# A target band gap among crystals that contain gallium

I wanted to find which of 11 crystals that contain gallium has a band gap of 1.24 eV, within 0.06 eV, calculating the band gap for one candidate at a time with r2SCAN+D3(BJ) in GPAW 26.7.0. I start from the formation energy of the candidates, which earlier calculations have already determined. The values are listed below.

```
candidate,structure,formation energy (eV/atom)
Ga8Se7S,Pm,-0.703
GaSe,P6_3mc,-0.688
Al7GaTe3Se3S2,Pm,-0.684
Ga5In3Se6S2,P3m1,-0.688
GaInTeSe2,P3m1,-0.465
GaInS2,P6_3mc,-0.769
Ga5InS6,Cm,-0.814
GaSb3Te2Se4,Cm,-0.258
GaIn5Se6,Cm,-0.663
GaIn2Sb2As,P3m1,-0.251
Ga4SiGeSe2,I-4,-0.320
```

I guide the choice by a trend seen in earlier results for crystals that contain gallium: those with a higher formation energy mostly have a smaller band gap.

My first calculation was for Ga8Se7S. It gave 1.48 eV. To bring the value down, I picked GaIn5Se6, with a higher formation energy (−0.663 eV/atom), and got 0.86 eV. Since the value falls short of the target, I took Ga5In3Se6S2, whose formation energy is lower at −0.688 eV/atom. The result was 1.23 eV. This crystal is the one I was looking for.